At which biaxial strain in the (001) plane does the mean nearest-neighbour distance of Co11Ru (Pmm2) come to 2.456 Å, within 0.003 Å? This is answered with calculations in the unnamed plane-wave code, using PBE. The available settings are limited to -3, -2, -1 and 0 %.

The search starts at 0 %. The result is 2.475 Å.

The last value was too high. It is known that stretching a crystal usually moves its atoms apart. We therefore try -1 %. With this setting the result is 2.457 Å.

The result lies within the tolerance. The search took two runs in total.